# Matching a target ionisation energy within films with (100) faces

Which of 10 films with (100) faces has an ionisation energy of 5.982 eV within 0.100 eV? The ionisation energy is calculated with PBEsol in the unnamed code, one candidate at a time. Values of band gap for all candidates, taken from earlier calculations, are as follows.

| candidate | crystal structure | film | band gap (eV) |
|---|---|---|---|
| CdHgS2(100) | Pna2_1 | 3.6 Å | 1.4 |
| Li2VAlO4(100) | Pmmn | 6.0 Å | 0.2 |
| BaScIO2(100) | Cmcm | 12.1 Å | 1.7 |
| Mg2ZnSe2S(100) | Cmc2_1 | 6.2 Å | 2.6 |
| MgH2(100) | rutile | 11.2 Å | 3.1 |
| Ba2Cu2O3(100) | C2/m | 12.9 Å | 1.7 |
| MgCdHg3S5(100) | Imm2 | 4.1 Å | 1.5 |
| Cd6TeS5(100) | C2 | 6.3 Å | 1.5 |
| Si3SnH(100) | – | 13 Å, H-capped, H at the surface | 0.8 |
| TeO2(100) | P4_12_12 | 12.1 Å | 2.8 |

The choice uses the trend found earlier for films with (100) faces: a larger band gap mostly comes with a higher ionisation energy. The first candidate, CdHgS2(100), gives 5.541 eV. A larger band gap should raise the result, so BaScIO2(100) (1.7 eV) is calculated next, giving 6.079 eV. The search therefore ends here, with this crystal as the one sought.